Screening point defects in crystals that contain mercury by change in volume per atom

Here 14 point defects in crystals that contain mercury are searched for a change in volume per atom of -6.229 %, within 0.400 %, with one candidate at a time calculated by PBE in GPAW.

Listed below is the distance to the site's neighbours of each candidate, taken from earlier calculations.

| candidate | crystal structure | defect | mean distance to neighbours (Å) |
|---|---|---|---|
| Zn3HgS4 | P3m1 | 6.25% Br, +0.75% biaxial strain in the (0001) plane | 2.8497 |
| Hg3Te2S | P3m1 | V-doped, cell of 24 atoms | 2.6626 |
| Cd5HgTe3S3 | P3m1 | As-doped, cell of 36 atoms | 2.6049 |
| HgGeN2 | P3m1 | 25% Li | 2.0650 |
| CdHgTeS | Pmm2 | I-doped, cell of 32 atoms | 3.1528 |
| Zn2Cd2HgS5 | R3m | Te-doped, cell of 30 atoms | 2.7015 |
| ZnHg2Te2Se | I-4m2 | 25% P | 2.4355 |
| Cd5HgTe4Se2 | P3m1 | Bi-doped, cell of 36 atoms | 2.8844 |
| Zn5HgTeS5 | P3m1 | Cd-doped, cell of 36 atoms | 2.5509 |
| Hg5Te3Se2 | Imm2 | 10% Al | 2.5794 |
| MgZn2HgSe4 | Pmm2 | S-doped, cell of 32 atoms | 2.4969 |
| ZnCdHg2Te4 | Pmm2 | 25% As | 2.5587 |
| ZnHgS2 | P3m1 | Se-doped, cell of 36 atoms | 2.5953 |
| Hg2TeS | P-4m2 | 25% Br, −0.5% biaxial strain in the (001) plane | 3.0602 |

Since earlier results for point defects in crystals that contain mercury show a larger distance to the site's neighbours mostly going with a larger change in volume per atom, the candidates are chosen accordingly.

For Hg2TeS with 25% Br, the first candidate, the result is 3.956 %. That is too high, so a crystal with a smaller distance to the site's neighbours comes next: ZnHg2Te2Se with 25% P, whose distance to the site's neighbours is 2.4355 Å. It gives -6.308 %. The crystal thus meets the target within the tolerance, and the search ended.